We sought the strain along [110] under uniaxial stress at which the density of Ca2ZnN2 (I4/mmm) reaches 3.52 g/cm³, within 0.01 g/cm³, using PBE calculations in CP2K. Runs are available at -2.4, -1.2, 0, +1.2 and +2.4 % and at no other settings.

A calculation at +2.4 % gives a value of 3.47 g/cm³. The current value is too low. As stretching a crystal usually lowers its density, the appropriate next setting is +1.2 %, and this yields 3.50 g/cm³. A linear estimate based on the last two points places the target near +0.4 %. We therefore ran at 0 %, the closest setting available, and obtained 3.52 g/cm³. With the target of 3.52 g/cm³ now matched within the tolerance, the search ends after three runs.